To find which of 12 crystals with the rock-salt structure that contain selenium has a bulk modulus of 73 GPa, within 2 GPa, we run PET-OMat-S calculations in UPET on one candidate at a time. Here is the volume per atom of each candidate, as found in earlier calculations.

| candidate | volume per atom (Å³) |
|---|---|
| ZnSe | 19.474 |
| SnSe | 27.773 |
| BeSe | 14.903 |
| FeSe | 17.295 |
| BiSe | 28.997 |
| BaSe | 37.385 |
| YSe | 23.999 |
| PbSe | 30.044 |
| CdSe | 23.744 |
| GeSe | 22.792 |
| ScSe | 20.588 |
| MgSe | 20.879 |

In earlier results for crystals with the rock-salt structure that contain selenium, the bulk modulus mostly falls as the volume per atom rises, so a larger volume per atom points to a lower bulk modulus. This guides our choice. The calculation for FeSe, the first candidate, gives 110 GPa. This lies above the target. A crystal with a larger volume per atom comes next, namely BiSe (28.997 Å³), and the result is 74 GPa. So this is the crystal we wanted, found after two runs.